## Matching a target maximum zone-centre phonon frequency without LO shift within crystals that contain bromine

This search covers 15 crystals that contain bromine. The target maximum zone-centre phonon frequency without LO shift is 172.72 cm⁻¹, within 30.00 cm⁻¹. Candidates are calculated one after the other with MACE-MPA-0 in MACE. Known values of mean nearest-neighbour distance from earlier calculations are given in the table for each candidate.

```
candidate   structure  mean nearest-neighbour distance (Å)
Mg2AsBr          R-3m                                2.763
LiCrAsBr         P3m1                                2.616
K2RuBr3Cl3        R3m                                2.690
Cs2Rb2Br2O     I4/mmm                                2.984
NaAgIBr           R3m                                2.984
InP2BrO4       P4/mmm                                2.149
MgAgHBr2         Pmmm                                2.475
KCaIBr2          Pmma                                3.039
Cu3IBr2         P-3m1                                2.756
Cd2AsBr          P3m1                                2.757
CsAlBr2Cl2        R3m                                2.699
CuAgIBr           R3m                                2.594
Bi4PBrO4         C2/m                                2.412
In2BrCl        P4/mmm                                3.407
Na2IBrO6           Cm                                1.854
```

Earlier results for crystals that contain bromine show a trend. Those with a larger mean nearest-neighbour distance mostly have a lower maximum zone-centre phonon frequency without LO shift. This guides the choice of candidates.

Run 1 is for Cs2Rb2Br2O. It gives 244.19 cm⁻¹.

This is too high. The next choice is KCaIBr2, whose mean nearest-neighbour distance is larger, at 3.039 Å. It gives 191.23 cm⁻¹.

The result is within the tolerance. This crystal is the answer. The search took two runs.